Which biaxial strain in the (0001) plane gives Si2Ge (P-3m1) a mean nearest-neighbour distance of 2.370 Å, within 0.002 Å, is the question here, and calculations with r2SCAN in the unnamed code settle it. We restrict the runs to -3.6, -2.4, -1.2 and 0 %, and no intermediate settings are computed.

A first run at 0 % returns 2.379 Å. The current result is too high, and stretching a crystal usually moves its atoms apart. The next run therefore uses -1.2 % and yields 2.370 Å. This is within the tolerance of the target value, so the search ends.